Target net spin moment per atom within a group of crystals that contain iron

Search over 8 crystals that contain iron for a net spin moment per atom of 0.761 μB, within 0.020 μB. Method: revPBE. Program: SIESTA 5.4.2. One candidate per run. The crystal structures come from an earlier relaxation with LDA. The table below gives the density of states near the Fermi level of every candidate. These values come from earlier calculations.

\begin{tabular}{lr}
\hline
candidate & DOS within 0.2 eV of the Fermi level (states/eV per atom) \\
\hline
HfTiFe2O6 (R3) & 0.52 \\
La2TiFeO6 (P4/mmm) & 0.38 \\
FeCoRuSi (F-43m) & 0.47 \\
Fe2CoNiB2 (Fmm2) & 0.91 \\
Fe2Pt3 (R-3m) & 1.00 \\
FeCoIrSi (F-43m) & 1.04 \\
Fe2Pd3 (R-3m) & 0.98 \\
Fe3CoNiPt (P3m1) & 0.76 \\
\hline
\end{tabular}

Among crystals that contain iron, those with a higher density of states near the Fermi level mostly have a larger net spin moment per atom. The search uses this.

First candidate: Fe2Pt3, with 1.212 μB. Too high, so the search moves to a lower density of states near the Fermi level. Fe2CoNiB2 has 0.91 states/eV per atom and gives 0.764 μB. This crystal meets the target. Done.